**Tuning the lattice parameter a of AlGaIn2O6 (R3) by pressure**

Goal: find the pressure at which AlGaIn2O6 (R3) has a lattice parameter a of 5.2066 Å, within 0.0040 Å. We use MACE-MPA-0 calculations in MACE 0.3.16. Values are available at 0, 3, 6, 9 and 12 GPa. Other settings have no entries.

We start at 3 GPa. This gives 5.2280 Å. So far the result is too high. We know that pressure usually shortens the lattice parameters. This points to 9 GPa, which gives 5.1883 Å. The last two runs give a linear estimate of about 6.2 GPa. The next run is at 6 GPa, the nearest available setting. It gives 5.2070 Å. The run at 6 GPa gives 5.2070 Å and meets the target of 5.2066 Å. It took three runs in all.